A maximum zone-centre phonon frequency without LO shift of 307.55 cm⁻¹, to within 20.00 cm⁻¹, is sought among 16 crystals that contain cobalt. Each candidate in turn is calculated with PET-OMat-S in UPET.

Each candidate is listed below together with its mean atomic mass, which is already known.

| candidate | structure | mean atomic mass (u) |
|---|---|---|
| Co2As | P4/nmm | 64.26 |
| MnCoCu5Pd | Pmm2 | 67.25 |
| CoNiSn8 | C222 | 106.73 |
| CoCuAgMo | F-43m | 81.57 |
| FeCo2Ni | P3m1 | 58.10 |
| CoNiPdWSi8 | R3m | 52.71 |
| VFe5Co4 | P4/mmm | 56.59 |
| Co3NiPd2O6 | C2/m | 45.36 |
| Mn2GaCoN | P4/mmm | 50.51 |
| CoNi8Pt3 | Pmmm | 92.81 |
| MgCoO2 | P3m1 | 28.81 |
| CoNiAsP | Pmm2 | 55.88 |
| ZrCo2Si6 | P-3m1 | 41.96 |
| Al2CoO4 | spinel | 25.27 |
| Co2NiRu3 | P-3m1 | 79.96 |
| InCo2Cu | P3m1 | 74.06 |

For crystals that contain cobalt, previous results indicate that the mean atomic mass and the maximum zone-centre phonon frequency without LO shift tend to move in opposite directions, a higher mean atomic mass mostly accompanying a lower maximum zone-centre phonon frequency without LO shift. The next candidate is chosen with this in mind. The first candidate is ZrCo2Si6, with a maximum zone-centre phonon frequency without LO shift of 399.79 cm⁻¹. Since the result exceeds the target, CoNiPdWSi8 is chosen next for its higher mean atomic mass of 52.71 u. Its value is 392.34 cm⁻¹. The result is above the target, which points to a crystal with a higher mean atomic mass. Co2As, whose mean atomic mass is 64.26 u, gives 318.78 cm⁻¹. The crystal sought has therefore been found, after three runs.